The task is to find, among 9 crystals of space group Pn-3m that contain oxygen, a crystal with a band gap of 1.17 eV. The tolerance is 0.10 eV. The calculations use HSE06 in VASP 6.6.1, one candidate at a time. The crystal structures had been relaxed beforehand with a different method, r2SCAN.

For every candidate, the mean atomic mass is known beforehand. The following table gives it.

| candidate | mean atomic mass (u) |
|---|---|
| LiCu3O2 | 38.26 |
| In2O | 81.88 |
| LiAg3O2 | 60.42 |
| Ag2O | 77.25 |
| Cu2O | 47.70 |
| K3LiO2 | 26.04 |
| Hg2O | 139.06 |
| Na3LiO2 | 17.98 |
| Rb3LiO2 | 49.22 |

For crystals of space group Pn-3m that contain oxygen, earlier results link mean atomic mass and band gap. When the mean atomic mass is higher, the band gap is mostly smaller. This guides the search.

The first crystal tried is Na3LiO2. The result is 4.00 eV. This is above the target. A higher mean atomic mass should help. Ag2O has a mean atomic mass of 77.25 u, and its result is 1.18 eV. This value is close enough to 1.17 eV. The search is complete after two runs.